## Finding the strain along [0001] under uniaxial stress that gives Mg2ZnO3 (P-3m1) a chosen minimum optical phonon frequency

At what strain along [0001] under uniaxial stress does the minimum optical phonon frequency of Mg2ZnO3 (P-3m1) come to 152.17 cm⁻¹, within 0.80 cm⁻¹? I answered this with r2SCAN calculations in the unnamed code. It should be said that runs could only be carried out at -3.6, -2.4, -1.2 and 0 %, and no intermediate settings were considered.

Starting at −1.2 % gives a value of 147.56 cm⁻¹. As the value is too low and the right direction is not yet known, the next run was at −3.6 %. It gives 157.70 cm⁻¹. The last two runs, joined by a straight line, point to about −2.3 %. At −2.4 %, the closest setting to that, the value is 152.59 cm⁻¹. Since this is within the tolerance, the search stopped at this point, having taken three runs.